We sought, among 16 crystals that contain oxygen, a crystal with a density of 8.5 g/cm³ to within 0.2 g/cm³. Candidates were calculated one after another with LDA using VASP 6.6.1. The following table gives the known mean atomic mass of each candidate.

| candidate | structure | mean atomic mass (u) |
|---|---|---|
| Ba2TiNbO6 | Fm-3m | 51.1 |
| La2ScTiO6 | P4/mmm | 46.7 |
| MnAlBi2O6 | P4/mmm | 59.6 |
| HfO2 | fluorite | 70.2 |
| CaWO4 | I4_1/a | 48.0 |
| NaScO2 | R-3m | 25.0 |
| Sc2ZnO4 | spinel | 31.3 |
| ReO3 | P6_322 | 58.6 |
| GeSnO4 | Pmn2_1 | 42.6 |
| B3AsO6 | C2 | 20.3 |
| Ba2TiSnO6 | Amm2 | 53.7 |
| Sr2ZrNbO6 | P4/mmm | 45.5 |
| Sc2Ge2O5 | P-3m1 | 35.0 |
| SiO2 | rutile | 20.0 |
| Y3AlO6 | R-3 | 39.0 |
| Ba2TiTaO6 | Fm-3m | 59.9 |

Among crystals that contain oxygen, a higher mean atomic mass has mostly been found together with a higher density in earlier results, and the selection of candidates was guided accordingly.

The first candidate, Sc2ZnO4, gives a density of 4.5 g/cm³. As the result falls short of the target, we turned to a crystal with a higher mean atomic mass, namely ReO3 (58.6 u), which yields 8.6 g/cm³. This agrees with the target of 8.5 g/cm³ within the tolerance, so this crystal is the one sought, identified after two runs.